## Volume per atom of FeMoAs2 (Pmn2_1) as a function of biaxial strain in the (100) plane

For FeMoAs2 (Pmn2_1), the aim is a volume per atom of 14.93 Å³ within 0.03 Å³, reached by varying the biaxial strain in the (100) plane. The runs use PBE in the unnamed plane-wave code. Runs can be carried out at -4.5, -3, -1.5 and 0 %, and at no other setting.

The opening run is made at 0 % and gives 15.42 Å³. It is known that stretching a crystal usually gives it more volume. As the result so far is too high, the search moves to −1.5 %, where the value is 15.19 Å³. By a linear estimate through the last two points, the target lies at about −3.2 %. The next run therefore uses −3 % and gives 14.99 Å³. The last step moved in the right direction but not far enough, so the next run is made at −4.5 %. It gives 14.92 Å³. This value lies within the tolerance of the target, so the search stops here.